This section traces a search for the pressure at which the elastic constant C12 of LiZnP (half-Heusler) equals 59 GPa, within 2 GPa, based on PBEsol calculations performed in VASP. It should be kept in mind that the calculations were restricted to 0, 3, 6 and 12 GPa.

We begin at 3 GPa, where the calculation yields 49 GPa. Being below the target, this result calls for a second run to fix the direction. At 12 GPa, the value is 81 GPa. From a linear estimate based on the last two runs, the target should lie near 5.8 GPa. A run at the nearest available setting, 6 GPa, gives 60 GPa. The target is reached at 6 GPa, where the value is 60 GPa.